The question is at which share of Br replaced by Cl the density of CsPbBr3 (cubic perovskite) reaches 4.21 g/cm³, within 0.03 g/cm³. Calculations with PBEsol in GPAW answer it. Runs are available only at 0, 33.3, 50, 83.3 and 100 %.

At 33.3 %, the first run gives 4.60 g/cm³. The result is too high. To learn the direction, a second run is made at 50 %. It gives 4.51 g/cm³.

The result is closer but not yet there. A run further on, at 83.3 %, gives 4.31 g/cm³. The last two runs, joined by a straight line, point to about 100 %. The next run is at 100 %, the nearest setting. It gives 4.21 g/cm³. No further runs are needed. The tolerance is met.